Identifying a crystal with a target electron affinity among sheets that contain sulfur

The task was to identify which of 14 sheets that contain sulfur has an electron affinity of 3.513 eV within 0.060 eV. The electron affinity was computed successively for individual candidates with PBE+D3(BJ) in the unnamed plane-wave code.

The mean nearest-neighbour distance of each candidate, known from earlier calculations, is listed in the following table.

```
candidate           form  mean nearest-neighbour distance (Å)
MoSeS       single layer                                 2.44
In2SeS      single layer                                 2.57
Hf3Se2S4        2 layers                                 2.56
Sn3Se2S4        2 layers                                 2.61
TaNbWS6     single layer                                 2.44
Cu2WS4      single layer                                 2.26
PtSnSe2S2   single layer                                 2.48
ZrHf2Se4S2  single layer                                 2.60
MgAu2SiS4       2 layers                                 2.23
Li3AlGa2S6      2 layers                                 2.33
MoS2            2 layers                                 2.40
ZrHfS4          3 layers                                 2.54
PtS2            2 layers                                 2.39
LuBiS2O     single layer                                 2.45
```

For sheets that contain sulfur, earlier results indicate that the electron affinity is mostly larger where the mean nearest-neighbour distance is larger. The search made use of this relation.

We began with In2SeS, for which the electron affinity is 4.426 eV. As the result exceeds the target, we turned to a crystal with a smaller mean nearest-neighbour distance, namely PtS2 (2.39 Å), which yields 4.732 eV. Contrary to the rule of thumb, the result for PtS2 moved away from the target, indicating that the mean nearest-neighbour distance is not the only factor. Since the result is too high, MgAu2SiS4, whose mean nearest-neighbour distance is smaller at 2.23 Å, was calculated next, giving 3.553 eV. The result lies within the tolerance, and this crystal is therefore the one sought.